The question here is at which biaxial strain in the (001) plane the volume per atom of Mn3Ni8Pt (P4/mmm) reaches 11.94 Å³, within 0.02 Å³. We'll answer it with PBE calculations in VASP. The runs are limited to 0, +1.2, +2.4 and +3.6 %, with nothing in between.

At 0 %, the result is 11.83 Å³.
We know that stretching a crystal usually gives it more volume. With the current value too low, the sensible next step is +2.4 %, and that gives 12.06 Å³.
A straight line through the last two runs hits the target at about +1.1 %. The nearest setting we can use is +1.2 %, which gives 11.95 Å³.
This result meets the target within the tolerance, and with three runs made, we're finished.